I want to know at which share of In replaced by Ga the Poisson's ratio of InN (zinc blende) reaches 0.2513, within 0.0030. I answer this with PBE calculations in the unnamed code. The available runs cover 0, 25, 50, 75 and 100 % and nothing in between.

The first run, at 0 %, gives 0.3136. My first run used a setting at one end of the available range, and the value came out too high. That left only the settings on one side. I ran 25 % next, and it gave 0.3009. That moved toward the target without reaching it. Next is 50 %, further on, which gives 0.2858. Right direction, but not far enough. At 100 % the result is 0.2514. That is close enough, so no further runs were needed.